Target mean nearest-neighbour distance for CoSbS (P2_13), varying the share of Sb replaced by As

This search looks for the share of Sb replaced by As that brings the mean nearest-neighbour distance of CoSbS (P2_13) to 2.27 Å, within 0.01 Å, using PET-OMat-S+D3(BJ) in UPET. Calculations are available at 0, 25, 50, 75 and 100 % and at no other settings.

First run at 25 % gives 2.33 Å.

The result lies above the target, so a second run at 0 % is needed to find the direction. It gives 2.36 Å.

The last two runs give a linear estimate of about 75 %. Nearest available: 75 %, with 2.29 Å.

A linear estimate from the last two runs points to about 96 %. The closest available setting, 100 %, gives 2.27 Å.

Close enough to 2.27 Å, and the search stops here.